We want the effective hole mass of Sc2AlGaO6 (P-6m2) to be 1.310 mₑ, within 0.008 mₑ. The question is which biaxial strain in the (0001) plane gives this. Calculations with PBEsol in ABINIT 10.8.3 answer it. Only the following settings can be computed: -3.6, -2.4, -1.2 and 0 %.

The first run is at −1.2 %. It gives 1.192 mₑ. We are too low, but one run cannot show the way. The next run is at −2.4 %. It gives 1.250 mₑ.

By a linear estimate, the target is reached at about −3.6 %. We take −3.6 %, the nearest setting. The run gives 1.306 mₑ. That is within the tolerance, and no further run is needed.